**Finding the biaxial strain in the (111) plane that gives RuO4 (P-43n) the strain normal to the plane we want**

At what biaxial strain in the (111) plane does the strain normal to the plane of RuO4 (P-43n) reach 0.66 %, to within 0.10 %? In this example we answer that question with rev-vdW-DF2 calculations in VASP 6.6.1. Only the following settings are available for the runs: -2.4, -1.2, +1.2 and +2.4 %.

We begin at +1.2 %, which gives −0.71 %. So far the value is too low. Since a crystal that is stretched in a plane usually gets thinner across it, the next setting to try is −1.2 %, which gives 0.71 %.

The result is close enough to the target value of 0.66 %, so no further runs are needed. For the record, interpolation between the runs puts exactly 0.66 % at about −1.12 %.